Calculations with the unnamed plane-wave code, using PBE, are employed to determine the pressure at which the density of YN (rock salt) equals 6.03 g/cm³ to within 0.02 g/cm³. Calculations are, however, available only at -2, -1, 0, 0.3, 0.7, 1.5, 3, 5, 7.5 and 10 GPa, so the answer must be drawn from these settings alone.

A first calculation at 0 GPa produces 5.79 g/cm³. It is known that pressure raises the density. As the result obtained so far is too low, the search moves accordingly to 5 GPa, where the value is 5.96 g/cm³. Taking the last two results to lie on a straight line gives an estimate of about 7.06 GPa, and the run is made at the nearest available setting, 7.5 GPa. It gives 6.04 g/cm³. The result lies within the tolerance, so no further runs are needed.